Identifying a crystal with a prescribed formation energy among crystals that contain hafnium

The aim is to identify which of 10 crystals that contain hafnium has a formation energy of -1.543 eV/atom, to within 0.100 eV/atom. The formation energy is calculated with WC in SIESTA, one candidate at a time.

Each candidate is listed below together with its mean atomic mass, which is already known.

| candidate | structure | mean atomic mass (u) |
|---|---|---|
| Ba4ZrHf2TiO12 | P4/mmm | 61.87 |
| HfPtSn2Se8 | C2/m | 103.56 |
| MgHfSi | P6_3/mmc | 76.96 |
| HfVF6 | Fm-3m | 42.93 |
| Hf2TaC | Imm2 | 137.49 |
| HfNb7N8 | P2/m | 58.81 |
| HfNb2N3 | P2/m | 67.72 |
| HfNbN2 | P-6m2 | 74.85 |
| HfWO5 | Pmn2_1 | 63.19 |
| HfPbO2F2 | R3m | 75.95 |

The choice of candidates draws on earlier results for crystals that contain hafnium, which indicate that a higher mean atomic mass mostly goes together with a higher formation energy.

1. Starting with HfWO5, the calculated formation energy is -2.726 eV/atom.
2. Since the result falls short of the target, the next candidate is chosen with a higher mean atomic mass. This is MgHfSi, with a mean atomic mass of 76.96 u, and its calculation yields -0.193 eV/atom.
3. Linear estimation from the two latest results indicates a mean atomic mass of about 69.62 u. Of those remaining, HfNb2N3 (67.72 u) is the nearest, and it gives -1.642 eV/atom.

For HfNb2N3, the result of -1.642 eV/atom meets the target of -1.543 eV/atom, so the search concludes after three runs.